At which biaxial strain in the (001) plane does the band gap of SiGe5N8 (Pm) come to 1.826 eV, within 0.020 eV? We answer this with calculations using PBE in VASP. Calculations were possible only at 0, +1, +2 and +3 %.

At 0 %, the first calculation gives 2.123 eV.

Because the starting setting was already at the edge of the range, a result that is too high leaves the search with only one direction to move in. Trying +1 % next gives 2.004 eV.

The last step went the right way but not far enough, so we go further, to +2 %. It gives 1.837 eV.

With this result inside the tolerance, we can stop the search.